# Minimum optical phonon frequency of crystals of space group Cmc2_1 that contain sulfur: search for a set value

We seek, among 9 crystals of space group Cmc2_1 that contain sulfur, one whose minimum optical phonon frequency is 62.26 cm⁻¹ within 1.00 cm⁻¹, calculating the minimum optical phonon frequency of one candidate at a time with PBEsol in the unnamed plane-wave code.

For each candidate, the volume per atom is already available from earlier calculations:

\begin{tabular}{lr}
\hline
candidate & volume per atom (Å³) \\
\hline
MgZn2S3 & 20.27 \\
Ag2SnSeS2 & 24.65 \\
Mg2CdSeS2 & 24.32 \\
K2S3 & 26.10 \\
Cu2SiS3 & 17.06 \\
CdHg2Se2S & 27.40 \\
CdHg2SeS2 & 26.24 \\
MgCd2S3 & 23.96 \\
Zn2CdSeS2 & 21.85 \\
\hline
\end{tabular}

Earlier results for crystals of space group Cmc2_1 that contain sulfur show that those with a larger volume per atom mostly have a lower minimum optical phonon frequency. This guides the choice among the candidates.

First candidate: CdHg2SeS2, with a minimum optical phonon frequency of 25.23 cm⁻¹.

Too low. Next candidate, smaller in volume per atom: MgZn2S3 (20.27 Å³), with 62.28 cm⁻¹.

This meets the target of 62.26 cm⁻¹, so the search ends with this crystal.